Goal: a volume per atom of 14.286 Å³ for RhRu5 (P-3m1), within 0.050 Å³, by tuning the biaxial strain in the (0001) plane. Calculations: PBE in VASP. I can only run the calculations at -2.4, -1.2, 0, +1.2 and +2.4 %.

First setting tried: 0 %. Result: 13.806 Å³. Result is too low. From physics, stretching a crystal usually gives it more volume. Next I ran +1.2 %, and it gave 14.042 Å³. A straight line through the last two runs reaches the target at about +2.4 %. The nearest setting available is +2.4 %, which gives 14.277 Å³. This is within tolerance, so the search ends after three runs.